Finding the biaxial strain in the (100) plane that gives ZrO2 (Pca2_1) a chosen mean nearest-neighbour distance

Here we search for the biaxial strain in the (100) plane that gives ZrO2 (Pca2_1) a mean nearest-neighbour distance of 2.070 Å, to within 0.001 Å. The calculations are done with PET-OMat-S, using UPET. The settings available to us are limited to -3.6, -2.4, -1.2 and 0 %, so the search has to stay within these values.

Our first calculation is at 0 %, and the result is 2.081 Å. At this point the result is too high. Here a basic fact helps us: stretching a crystal usually moves its atoms apart. Following it, we choose −2.4 % for the next run and obtain 2.060 Å.

If we draw a straight line through the last two results, it meets the target at roughly −1.3 %. We take the closest available setting, −1.2 %, and get 2.070 Å. We have reached 2.070 Å within the tolerance, and the search ends here.